Searching among crystals of space group F-43m that contain oxygen for a given density

This section searches 13 crystals of space group F-43m that contain oxygen for a crystal with a density of 7.358 g/cm³, to within 0.100 g/cm³. Each candidate in turn is calculated in SevenNet with SevenNet-l3i5. For every candidate the mean atomic mass is known in advance. The values are given below.

| candidate | mean atomic mass (u) |
|---|---|
| Mg4SiSnO8 | 26.6 |
| Zn4SiSnO8 | 38.3 |
| BaSrTaInO6 | 61.7 |
| CsSrNbWO6 | 59.3 |
| BaZrSnPbO6 | 65.0 |
| NaLaHfTiO6 | 48.4 |
| TiNi4SiO8 | 31.3 |
| NdTaZnPbO6 | 69.4 |
| LiLaHfTiO6 | 46.8 |
| BaLiLaTeO6 | 50.7 |
| KLaHfTiO6 | 50.0 |
| MgGa4CdO8 | 38.8 |
| GeSnO4 | 42.6 |

In the search that follows, one guide is the trend seen earlier for crystals of space group F-43m that contain oxygen: where the mean atomic mass is higher, the density is mostly higher as well.

Calculated first, MgGa4CdO8 has a density of 5.649 g/cm³. This is too low, so a crystal with a higher mean atomic mass comes next: BaLiLaTeO6, with 50.7 u. It gives 6.356 g/cm³. According to a straight line through the two most recent results, the target corresponds to a mean atomic mass of about 67.6 u. Of the crystals not yet calculated, NdTaZnPbO6, with 69.4 u, lies nearest, and it gives 8.740 g/cm³. A straight line through the last two results puts the target at a mean atomic mass of about 58.6 u. Of the crystals left, CsSrNbWO6 comes nearest, at 59.3 u, and gives 6.982 g/cm³. Fitting a straight line to the last two results gives about 61.5 u as the mean atomic mass for the target. With 61.7 u, BaSrTaInO6 is the nearest candidate left, and it comes out at 7.084 g/cm³. Since the value falls short of the target, the search moves to BaZrSnPbO6, whose mean atomic mass of 65.0 u is higher. Its result is 7.321 g/cm³. Here the target of 7.358 g/cm³ is met, and the crystal in question has been found after six runs.